Which of 11 crystals that contain fluorine has a density of 3.39 g/cm³, within 0.10 g/cm³? The density is calculated with PET-MAD-S 1.6+D3(BJ) in UPET 0.3.1, one candidate at a time.

The following table gives the known mean atomic mass of every candidate.

```json
[
  {"candidate": "SrPbF4 (P4/nmm)", "mean atomic mass (u)": 61.8},
  {"candidate": "BiTeF (P6_3mc)", "mean atomic mass (u)": 118.5},
  {"candidate": "MgCdF4 (Cmmm)", "mean atomic mass (u)": 35.5},
  {"candidate": "NaMgF3 (cubic perovskite)", "mean atomic mass (u)": 20.9},
  {"candidate": "CsHF2 (I4/mcm)", "mean atomic mass (u)": 43.0},
  {"candidate": "TiBr2F2 (Cmmm)", "mean atomic mass (u)": 49.1},
  {"candidate": "Na2LiF3 (Immm)", "mean atomic mass (u)": 18.3},
  {"candidate": "MgZnPF (P-6m2)", "mean atomic mass (u)": 34.9},
  {"candidate": "Rb2MgZnF6 (P4/mmm)", "mean atomic mass (u)": 37.5},
  {"candidate": "BaSrI2F2 (R-3m)", "mean atomic mass (u)": 86.1},
  {"candidate": "SrCa2SnF8 (P4mm)", "mean atomic mass (u)": 36.5}
]
```

To choose among the candidates, we use what earlier results for crystals that contain fluorine show: a higher mean atomic mass mostly comes with a higher density.

We begin with Rb2MgZnF6. Its density comes out as 4.63 g/cm³.

Because this is too high, we try Na2LiF3, which has a lower mean atomic mass (18.3 u), and obtain 2.86 g/cm³.

A linear estimate from the last two results places the target near a mean atomic mass of 24.0 u. The closest remaining candidate is NaMgF3, at 20.9 u. It gives 2.99 g/cm³.

The value is too low. A higher mean atomic mass should help, so MgZnPF (34.9 u) is next. Its result is 3.43 g/cm³.

This crystal is the one that was looked for, so the search ends here.